## Locating the strain along [001] under uniaxial stress at which Co9S8 (Fm-3m) attains a target mean nearest-neighbour distance

The question addressed is which strain along [001] under uniaxial stress brings the mean nearest-neighbour distance of Co9S8 (Fm-3m) to 2.113 Å, within 0.001 Å. Answers are obtained from r2SCAN calculations carried out in VASP 6.6.1. Calculations are available only at the following settings: -3, -2, -1 and 0 %.

At 0 %, the initial calculation yields 2.127 Å.

So far the value is too high. It is known that stretching a crystal usually moves its atoms apart. The search therefore moves to -1 %, and the result is 2.123 Å.

A straight line through the last two results reaches the target at about -3.5 %. The nearest available setting, -3 %, gives 2.113 Å.

This agrees with the target of 2.113 Å within the tolerance, and the search ends after three runs.

The runs described above are listed below in the order in which they were carried out.

\begin{tabular}{lr}
\hline
strain (\%) & mean nearest-neighbour distance (Å) \\
\hline
0 & 2.127 \\
-1 & 2.123 \\
-3 & 2.113 \\
\hline
\end{tabular}